# MgZnTe2 (R3m): locating a target lattice parameter a as a function of pressure

For MgZnTe2 (R3m), the pressure yielding a lattice parameter a of 4.371 Å to within 0.003 Å is sought. PBEsol calculations with Quantum ESPRESSO are used for this purpose. Calculations were restricted to 0, 0.5, 1 and 1.5 GPa.

The first run, at 0 GPa, gives 4.404 Å. 1 GPa was tried next, because the value so far was too high and pressure usually shortens the lattice parameters. It gave 4.370 Å. The result falls within the tolerance, and the search was terminated at this point. By interpolating between the calculated points, a value of precisely 4.371 Å is expected near 0.971 GPa.